### ZnHgTeSe (R3m) with the biaxial strain in the (10-10) plane varied to match a required density

We wanted to find the biaxial strain in the (10-10) plane at which the density of ZnHgTeSe (R3m) came to 7.272 g/cm³, within 0.010 g/cm³, and answered this with Stillinger-Weber calculations in LAMMPS. The available settings were -3, -2, -1 and 0 %, and no calculations were made between or beyond them.

A first run was made at 0 %. It gave 7.084 g/cm³. Given a value that was too low, and given that stretching a crystal usually lowers its density, the search moved to -2 %. The calculation returned 7.210 g/cm³. According to a straight line through the two latest points, the target lay near -3.0 %. A run at -3 %, as close to this as possible, gave 7.275 g/cm³. The value was within the tolerance of the target, which ended the search.